The question is at which share of Ta replaced by Nb the density of states near the Fermi level of Ta2Se3 (P2_1/m) reaches 0.38 states/eV per atom, within 0.01 states/eV per atom. Calculations with LDA in PySCF 2.15.1 answer it. The input structures had been relaxed with PBEsol. Runs are available only at 0, 25, 50, 75 and 100 %.

Starting at 100 %, the calculation gives 0.45 states/eV per atom. The starting setting was the most extreme one available. Its value exceeded the target. Settings on the far side do not exist, so the search moved the other way. With 50 %, the value is 0.41 states/eV per atom. The result is closer but not yet there. A run further on, at 0 %, gives 0.36 states/eV per atom. From a straight line through the last two runs, the target lies at about 20 %. At 25 %, the nearest setting, the result is 0.38 states/eV per atom. The search finished after four runs. The last result is within the tolerance.